At which thickness of a film with (010) faces does the surface energy of TiW (Cmmm) reach 2.602 J/m², within 0.003 J/m²? This is answered by calculations with PET-MAD-S 1.6 in UPET. Runs can be carried out at 6.8, 9.1, 11.4 and 13.7 Å, and at no other setting.

At 9.1 Å, the starting point, the result is 2.615 J/m².

The value is too high. To learn which way it moves, a second run is made at 11.4 Å, and the result is 2.602 J/m².

This is within the tolerance, so the search ends.